Using PET-OMat-S in UPET, we calculate the surface energy of 11 films with (010) faces that contain tungsten one by one until we find a surface energy of 2.76 J/m² within 0.07 J/m². The table below lists the mean nearest-neighbour distance for each candidate, taken from earlier calculations.

```
candidate        crystal structure    film  mean nearest-neighbour distance (Å)
NbW3(010)                     Cmmm   9.0 Å                                 2.71
TaNbW2Si8(010)                Cmm2  12.0 Å                                 2.57
Ta2NbWMo2(010)                Cmm2   9.2 Å                                 2.73
Ta4WC5(010)                   Immm   8.8 Å                                 2.15
Zr3RuW2Si3(010)               Amm2  12.2 Å                                 2.60
AgW4(010)                     Fmmm   8.9 Å                                 2.67
WMoSi2Ge2(010)                Amm2   9.3 Å                                 2.58
Hf2W2N5(010)                  C2/m   8.5 Å                                 2.07
Ti3WCN(010)                   Imm2   6.4 Å                                 2.04
VW2Si6(010)                   Immm   3.9 Å                                 2.51
WMoSi3Ge(010)                 Amm2   9.1 Å                                 2.56
```

Earlier results for films with (010) faces that contain tungsten show that those with a larger mean nearest-neighbour distance mostly have a higher surface energy. We use this to decide which candidate to try next.

We start with VW2Si6(010) and obtain 2.23 J/m².

With the value too low, the next choice is NbW3(010), which has a larger mean nearest-neighbour distance of 2.71 Å and gives 2.96 J/m².

Drawing a straight line through the last two results, we expect the target at a mean nearest-neighbour distance of roughly 2.66 Å. We take AgW4(010) (2.67 Å) and obtain 2.43 J/m².

So the search finds nothing. Taken together, the results and the search rule say the mean nearest-neighbour distance of the wanted crystal should lie between 2.67 Å and 2.71 Å. When we check the candidates still left, none lies in that range. For the record, the best result was 2.96 J/m², for NbW3(010).